To find which of 10 crystals of two elements came to an elastic constant C44 of 168.15 GPa, within 6.00 GPa, candidates were calculated singly in SIESTA 5.4.2 with AM05.

Below, each candidate is listed with its volume per atom, taken from earlier calculations.

```
candidate,structure,volume per atom (Å³)
LiAu,CsCl type,14.385
Mg2Sn,antifluorite,25.877
SnTe,rock salt,31.900
In2Ni,antifluorite,19.231
Cu3Ag,Cu3Au type,12.692
WN2,P6_3/mmc,9.448
OsSi,P2_13,13.260
LiAg,CsCl type,15.187
CdS,wurtzite,25.332
NbAs,I4_1md,17.254
```

The search was guided by a trend seen earlier for crystals of two elements: where the volume per atom was larger, the elastic constant C44 was mostly lower. The calculation for CdS, the starting candidate, gave 14.48 GPa. The result was too low, so a crystal with a smaller volume per atom was taken next: WN2, whose volume per atom is 9.448 Å³. It gave 237.49 GPa. From the last two results, a straight line gave a volume per atom of about 14.387 Å³ for the target. LiAu, at 14.385 Å³, was the nearest remaining crystal and gave 51.69 GPa. The straight line through the last two points reached the target at a volume per atom near 11.290 Å³. The next candidate was therefore Cu3Ag, whose volume per atom is 12.692 Å³. It gave 98.20 GPa. The search stopped at this point. Its guiding rule, applied to the results obtained so far, pointed to a volume per atom between 9.448 Å³ and 12.692 Å³. No untried candidate had a volume per atom in that interval. The nearest value found was 237.49 GPa, for WN2.